## Which strain along [11-20] under uniaxial stress gives SiGe2 (P3m1) the uniaxial stress we want

I ran Tersoff in LAMMPS 22 Jul 2025 to find the strain along [11-20] under uniaxial stress at which SiGe2 (P3m1) reaches a uniaxial stress of 2.2 GPa. The tolerance was 0.2 GPa. I can only run it at -1.5, -0.75, +0.75 and +1.5 %.

The first run, at −1.5 %, gives −2.2 GPa.

Right now the value is too low. Since more stretching needs more tensile stress, I moved to +0.75 %. The value there is 1.1 GPa.

A linear estimate through the last two runs points to about +1.50 %. +1.5 % is the nearest setting available, and it gives 2.2 GPa.

That is close enough to the target of 2.2 GPa, and I stopped there.